This section determines, by PBEsol calculations in VASP, the pressure for which the lattice parameter c of Ga2PN (P3m1) is 5.73 Å, within 0.01 Å. Runs are restricted to the settings 0, 2.5, 5 and 10 GPa.

The initial run is made at 0 GPa and gives 5.84 Å. At this stage the result was too high. It is known that pressure usually shortens the lattice parameters. Accordingly, the search moved to 2.5 GPa, where the calculated value was 5.81 Å.

A straight line through the last two runs reaches the target at about 9.2 GPa. The nearest available setting, 10 GPa, gives 5.73 Å. This satisfies the tolerance. In total the search comprised three runs.

All calculations described above are summarized below in chronological order.

| pressure (GPa) | c (Å) |
|---|---|
| 0 | 5.84 |
| 2.5 | 5.81 |
| 10 | 5.73 |